**ZnSiO3 (Imm2): setting band gap by strain along [100] under uniaxial stress**

ZnSiO3 (Imm2): the strain along [100] under uniaxial stress that gives a band gap of 2.547 eV within 0.006 eV is sought. Each run uses PBEsol in VASP. Only -1.2, 0, +1.2 and +2.4 % are open for calculation.

At 0 % the result is 2.506 eV. Result too low, direction unknown. At +2.4 %: 2.580 eV. Drawing a line through the last two results gives about +1.3 %. At +1.2 % the result is 2.548 eV. This result is close enough to 2.547 eV, and the search ends.